Screening crystals that contain tellurium for a target electronic permittivity

The task is to find, among 11 crystals that contain tellurium, a crystal whose electronic permittivity is 2.1 within 0.2. Each candidate is computed in turn with PBE in Quantum ESPRESSO. The minimum direct gap of each candidate is known from earlier calculations and is listed in the table below.

<table>
<tr><th>candidate</th><th>structure</th><th>minimum direct gap (eV)</th></tr>
<tr><td>B2TeS2</td><td>I4_1md</td><td>1.81</td></tr>
<tr><td>MgTe</td><td>zinc blende</td><td>2.33</td></tr>
<tr><td>Rb2TeF6</td><td>Fm-3m</td><td>4.18</td></tr>
<tr><td>MgZn3Te4</td><td>Pmm2</td><td>1.31</td></tr>
<tr><td>BaTe</td><td>rock salt</td><td>1.98</td></tr>
<tr><td>MgTe</td><td>wurtzite</td><td>2.37</td></tr>
<tr><td>MgTe</td><td>rock salt</td><td>2.09</td></tr>
<tr><td>WTeO6</td><td>R-3</td><td>2.12</td></tr>
<tr><td>La2CdP2Te</td><td>P-6m2</td><td>1.53</td></tr>
<tr><td>Rb2TeBr6</td><td>Fm-3m</td><td>2.26</td></tr>
<tr><td>BeTe</td><td>wurtzite</td><td>2.72</td></tr>
</table>

To guide the choice, we use a trend from earlier results for crystals that contain tellurium: those with a larger minimum direct gap mostly have a lower electronic permittivity. We begin with MgTe (zinc blende) and obtain 5.6. To bring the value down, Rb2TeF6 is calculated (minimum direct gap 4.18 eV, larger): 2.2. This is the crystal we were looking for, so the search ends.